The question is which of 11 crystals of two elements has a density of 4.812 g/cm³, within 0.300 g/cm³. The density is calculated one candidate at a time with PET-OMat-S in UPET. Below, the candidates are listed with their known mean atomic mass.

```
candidate           mean atomic mass (u)
GdN (rock salt)                    85.63
TaCo5 (C2/m)                       79.27
InAs (NiAs type)                   94.87
SiSn2 (P3m1)                       88.50
WPb2 (P6_222)                     199.41
Si4C (Imma)                        24.87
CuS2 (Pnnm)                        42.56
NiGe (zinc blende)                 65.66
CaIn (CsCl type)                   77.45
CoP (rock salt)                    44.95
Al3Rh (P4/mmm)                     45.96
```

Within crystals of two elements, the mean atomic masses and densities from earlier results mostly rise together. A higher mean atomic mass thus points to a higher density. This guides which candidate is tried next.

We start with CuS2. The calculation gives 4.251 g/cm³. The target is higher than this result. A candidate with a higher mean atomic mass is therefore chosen. Al3Rh, at 45.96 u, gives 4.994 g/cm³. This matches the target of 4.812 g/cm³ within the tolerance. It is the crystal that was sought.